The target is a band gap of 1.3 eV, within 0.1 eV, among 8 crystals of space group R3m that contain tin. Each candidate is calculated in turn with r2SCAN+D3(BJ)-ATM, using the unnamed code.

From earlier calculations, the volume per atom of every candidate is already known:

| candidate | volume per atom (Å³) |
|---|---|
| Zn3CdSiSnO8 | 11.13 |
| Zr2AuIrSn2 | 21.80 |
| CdSnAsP | 26.80 |
| CdCu3SiSnO8 | 11.13 |
| Mg3ZnSiSnO8 | 10.37 |
| ZnSnAsP | 23.64 |
| Mg3CdSiSnO8 | 10.98 |
| MgZn3SiSnO8 | 10.50 |

In earlier results for crystals of space group R3m that contain tin, crystals whose volume per atom is larger mostly had a smaller band gap. The search follows this rule within the family. The first candidate is Mg3CdSiSnO8, with a band gap of 2.6 eV. Too high a value calls for a larger volume per atom. The candidate Zr2AuIrSn2, with 21.80 Å³, is calculated next and gives 1.3 eV. The search ends here, since this crystal meets the target of 1.3 eV.